**Crystals of three elements screened by mean nearest-neighbour distance**

The task: among 14 crystals of three elements, find one whose mean nearest-neighbour distance is 2.6058 Å, within 0.0300 Å. We run r2SCAN+D3(BJ) in the unnamed plane-wave code for one crystal at a time.

Each candidate comes with a known mean atomic mass, listed here:

| candidate | structure | mean atomic mass (u) |
|---|---|---|
| Bi2SeO5 | Aem2 | 72.12 |
| GaAlN2 | P3m1 | 31.18 |
| Ba2HfSe4 | I4/mmm | 109.86 |
| Sc2VN3 | P-3m1 | 30.48 |
| WTeSe | P6_3mc | 130.14 |
| Ga2TeSe | R3m | 86.50 |
| Sn2Te3S | Fmm2 | 108.71 |
| SiSeS | P2/m | 46.37 |
| InAuO2 | P4/mmm | 85.95 |
| Al3Ga2As5 | R3m | 59.50 |
| Mo2TeS3 | Pmn2_1 | 69.28 |
| GaIn2Se3 | P1 | 89.38 |
| Te3C4N5 | P-1 | 41.74 |
| ZnSnSe2 | R3m | 85.51 |

Earlier results for crystals of three elements show that those with a higher mean atomic mass mostly have a larger mean nearest-neighbour distance. We use this to guide the choice.

Our first calculation is for Te3C4N5. It gives 1.5365 Å.

This is too low, so we go to a crystal with a higher mean atomic mass. That is WTeSe, with 130.14 u. Its result is 2.5991 Å.

That is close enough to 2.6058 Å. This crystal is the one we wanted.